Which of 15 crystals that contain aluminium has a transverse speed of sound of 3.39 km/s, within 0.10 km/s? The transverse speed of sound is calculated for one candidate at a time with r2SCAN in the unnamed plane-wave code. For each candidate, the mean nearest-neighbour distance is already known from earlier calculations. The values follow.

```
candidate,mean nearest-neighbour distance (Å)
TiAlCu (half-Heusler),2.5024
NbAlC2 (P-6m2),2.1812
Sc2AlCo (P4/mmm),2.7925
Al5Co4Pt (P4/mmm),2.4720
Al2SiO5 (Cmcm),1.7738
AlGa3Bi3P (Pmm2),2.6243
TiNbAlMo (F-43m),2.7693
AlInBi2 (Amm2),3.0164
AlGaIn2AsP3 (Cm),2.4401
Al4As3P (Pm),2.4171
Al3As2P (I-4m2),2.4207
Al5Ga3As4N4 (Cm),1.9717
Al4CoRu3 (Im-3m),2.5556
Al5CuWMo (P4/mmm),2.6606
AlGaInSb3 (P6_3mc),2.6959
```

Earlier results for crystals that contain aluminium show that a larger mean nearest-neighbour distance mostly goes with a lower transverse speed of sound. This guides the choice among the candidates.

The search starts with Al5CuWMo, whose transverse speed of sound is 4.10 km/s. The result lies above the target. Next is Sc2AlCo, with a larger mean nearest-neighbour distance of 2.7925 Å. It gives 3.44 km/s. This crystal is the one sought. No further candidates need checking.